Using rev-vdW-DF2 in VASP, I searched 13 crystals of space group Cm for a formation energy of −0.37 eV/atom, within 0.06 eV/atom, one calculation at a time.

The table below lists the volume per atom for every candidate, taken from earlier calculations.

```
candidate,volume per atom (Å³)
Te3CO,22.24
Al3GaB2N6,11.18
Co3BrCl5,20.68
ReWMoS6,17.73
GeSb2Te3Se,29.88
Hf4Se3S5,23.15
Nb2W2Te7S,25.16
GeSnSb4Te4S4,28.38
Nb2Sn2Se3S5,23.43
GaAsTeSe2,24.34
SrSn3O4,17.84
Sn3PbO4,18.19
Ga2In2Te2SeS,29.54
```

For crystals of space group Cm, earlier results show a clear tendency: a larger volume per atom mostly comes with a higher formation energy. I let this guide the choice.

First up is SrSn3O4, with a formation energy of −1.69 eV/atom. That is too low, so next comes a crystal with a larger volume per atom: GeSb2Te3Se, with 29.88 Å³. It gives −0.13 eV/atom. Drawing a straight line through the last two results, I expect the target near a volume per atom of 28.03 Å³. The closest candidate left is GeSnSb4Te4S4, at 28.38 Å³, which gives −0.23 eV/atom. Fitting a straight line to the last two results suggests a volume per atom of about 26.28 Å³. The nearest remaining candidate, Nb2W2Te7S with 25.16 Å³, gives −0.33 eV/atom. That value is what I was looking for, so the search ends with this crystal.